# Screening aluminium-doped crystals for a chosen maximum gap near the Fermi level

The search covers 11 aluminium-doped crystals, looking for a maximum gap near the Fermi level of 1.75 eV within 0.09 eV, and each candidate is calculated individually with r2SCAN in VASP. For each candidate, the distance to the site's neighbours is known from previous calculations and is shown below.

```
candidate  crystal structure                      defect  mean distance to neighbours (Å)
Mg3CdO4                P-4m2  Al-doped, cell of 32 atoms                            1.799
CaZn2As2               P-3m1  Al-doped, cell of 30 atoms                            2.489
Si5Ge7                    R3  Al-doped, cell of 24 atoms                            2.448
HfSnS4                  Imma  Al-doped, cell of 24 atoms                            2.445
ZrSnSe2S2                 Cc  Al-doped, cell of 24 atoms                            2.527
Si3Ge4Sn3                 Cm  Al-doped, cell of 30 atoms                            2.579
GeCS4                    I-4  Al-doped, cell of 30 atoms                            2.273
GaAgTe2                I-42d  Al-doped, cell of 32 atoms                            2.635
MgZnO2                    Cm  Al-doped, cell of 36 atoms                            1.794
GeC                      R3m  Al-doped, cell of 30 atoms                            2.002
CaMgC2O6                 R-3  Al-doped, cell of 40 atoms                            1.725
```

Since earlier results for aluminium-doped crystals show that a larger distance to the site's neighbours mostly comes with a smaller maximum gap near the Fermi level, that relation is used to decide which candidate to try.

The first candidate is Al-doped MgZnO2, and its maximum gap near the Fermi level comes out at 2.56 eV.

Being too high, this calls for a candidate with a distance to the site's neighbours that is larger. Al-doped GeC, at 2.002 Å, gives 2.21 eV.

Drawing a straight line through the two most recent results suggests a distance to the site's neighbours near 2.275 Å, so the next candidate is Al-doped GeCS4, with 2.273 Å, which yields 2.17 eV.

As the result lies above the target, the search continues with Al-doped Si5Ge7, where the distance to the site's neighbours is larger at 2.448 Å, and obtains 0.29 eV.

The value falls short, so the next choice is Al-doped HfSnS4, whose distance to the site's neighbours of 2.445 Å is smaller. Its result is 0.70 eV.

Going by the results so far and the rule that guided the search, the crystal we want should have a distance to the site's neighbours somewhere between 2.273 Å and 2.445 Å, but none of the candidates still untried falls in that range. The closest result came from Al-doped GeCS4, at 2.17 eV, so this is where the search ends after five runs.